Search over uniaxial strain along y for the shortest interatomic distance of AgInTe2 (chalcopyrite)

Calculations with PBE in the unnamed plane-wave code determine the uniaxial strain along y at which the shortest interatomic distance of AgInTe2 (chalcopyrite) comes to 2.807 Å, within 0.003 Å. The available settings are limited to -5.48, -0.7, 0 and +0.78 %.

The first run, at 0 %, gives 2.814 Å.

So far the value was too high. The next setting, −5.48 %, lies on the side indicated by the fact that stretching a crystal usually moves its atoms apart. Its result was 2.754 Å.

A straight line through the last two runs reaches the target at about −0.64 %. The nearest available setting, −0.7 %, gives 2.806 Å.

This is within the tolerance. The search ends after three runs.